## Finding the biaxial strain in the (0001) plane at which GaInAs2 (R3m) reaches the wanted mean nearest-neighbour distance

Using PET-OMAD-S in UPET, we search for the biaxial strain in the (0001) plane at which the mean nearest-neighbour distance of GaInAs2 (R3m) equals 2.5055 Å within 0.0009 Å. The available settings are limited to -1, -0.5, 0, +0.5 and +1 %.

At −0.5 %, the first run gives 2.4971 Å.

So far the result is too low, and stretching a crystal usually moves its atoms apart. The search therefore moves to +0.5 %, giving 2.5058 Å.

This is within tolerance of the target, so the search ends.

Interpolated between runs, exactly 2.5055 Å corresponds to about +0.466 %.